**Which biaxial strain in the (111) plane gives the mean nearest-neighbour distance we want for AlAs (zinc blende)**

The question for this entry: at which biaxial strain in the (111) plane does the mean nearest-neighbour distance of AlAs (zinc blende) reach 2.391 Å, within 0.001 Å? We answer it with GFN1-xTB calculations in tblite. Calculations can be done at -2, -1, 0 and +1 %, and at no other setting.

A first calculation at 0 % yields 2.416 Å. Our last value was too high, and since stretching a crystal usually moves its atoms apart, we know where to look next. The run at -2 % gives 2.390 Å. This is close enough to the target of 2.391 Å, and the search stops after two runs. For exactly 2.391 Å, interpolation between the runs gives about -1.92 %.